The question for H5C9Cl (P-1) is at which pressure its minimum direct gap reaches 1.12 eV, within 0.02 eV. We are answering it with TASK calculations in VASP. For the geometry, we relied on structures relaxed earlier with r2SCAN+D3(BJ). The available settings are 0, 2, 4 and 6 GPa, and nothing in between can be run.

At 0 GPa, the starting point, the result is 1.48 eV. A value that is too high from the very end of the range narrows things down to one side. Our next run therefore used 4 GPa, and it returned 1.20 eV. Following a straight line through the last two runs, the target should be near 5.1 GPa. At 6 GPa, the nearest setting available, we get 1.11 eV. This meets the target of 1.12 eV within the tolerance, and the search is finished.